To find an elastic constant C44 of 25.5 GPa within 2.0 GPa among 10 crystals of space group P-43m, we calculated the candidates one at a time with PET-MAD-S 1.6 in UPET 0.3.1. The mean nearest-neighbour distance of every candidate is already known from earlier calculations:

```
candidate,mean nearest-neighbour distance (Å)
Zn3As2P4,2.4304
InB3P4,2.1026
LiAlF4,1.7215
GaAl3As4,2.4582
Zn3CdSe4,2.4872
Zn3CdS4,2.3690
Zr4GeC3,2.2684
Mg4TiN4,2.0742
SiGe4Sn3,2.5225
SiSn7,2.7223
```

Since earlier results for crystals of space group P-43m show a larger mean nearest-neighbour distance mostly going with a lower elastic constant C44, the search follows that pattern when choosing candidates.

A first calculation for Zn3CdS4 gives an elastic constant C44 of 38.9 GPa. That is too high, so next comes a crystal with a larger mean nearest-neighbour distance: SiGe4Sn3, at 2.5225 Å. It gives 36.6 GPa. The result is above the target, so the next candidate should have a larger mean nearest-neighbour distance. SiSn7, with 2.7223 Å, comes out at 26.2 GPa. This crystal is the one we were after, and the search ends.